Strain along [1-100] under uniaxial stress needed for a chosen mean nearest-neighbour distance in NiO (R-3m)

Question: at which strain along [1-100] under uniaxial stress does the mean nearest-neighbour distance of NiO (R-3m) come to 2.0601 Å, within 0.0020 Å? I answer it with r2SCANh calculations in the unnamed code. I have no settings other than -3, -2, -1 and 0 % to work with.

At 0 % the result is 2.0808 Å. The value so far is too high. Since stretching a crystal usually moves its atoms apart, I moved to -2 %, which gave 2.0636 Å. Still short of the target. I move further, to -3 %: 2.0559 Å. No setting meets the tolerance. The target lies between the results of -3 % and -2 %, but neither is close enough. The closer one is -2 %, with 2.0636 Å. A straight line between the two results reaches 2.0601 Å at about -2.5 %.

I collect all runs in the table below, earliest first.

| strain (%) | mean nearest-neighbour distance (Å) |
|---|---|
| 0 | 2.0808 |
| -2 | 2.0636 |
| -3 | 2.0559 |